### Tuning the density of ZnS (R3m) by pressure

Calculations (PET-OMat-S+D3(BJ), UPET) are used to find at which pressure the density of ZnS (R3m) equals 4.688 g/cm³, to within 0.030 g/cm³. Calculations can be carried out at 0, 3, 6 and 12 GPa and at no other settings.

The first run is made at 0 GPa. Result: 4.156 g/cm³. Because pressure raises the density, and the value obtained so far is too low, the search was moved to 6 GPa. This run gave 4.446 g/cm³. By a straight line through the two latest results, the target lies at about 11.0 GPa. The run at 12 GPa, nearest to it, gives 4.687 g/cm³. This falls within the tolerance, so no further settings were tried.